**Reaching a wanted maximum atomic spin moment in MnCdTe2 (P312): a scan of the share of Cd replaced by Zn**

The aim is to find the share of Cd replaced by Zn at which the maximum atomic spin moment of MnCdTe2 (P312) reaches 4.095 μB, within 0.006 μB. Calculations with PBE in VASP are used to answer this. The choice is limited to 0, 33.3, 66.7 and 100 %, because runs were possible only at these settings.

The search begins at 100 %, and the result there is 4.083 μB.

With the first run at the limit of the range and its value too low, only the settings on the far side were left to try. 33.3 % came next and gave 4.236 μB.

With the target between the values at 33.3 % and 100 %, the next setting is 66.7 %, which gives 4.098 μB.

This is within the tolerance, so the search ended after three runs.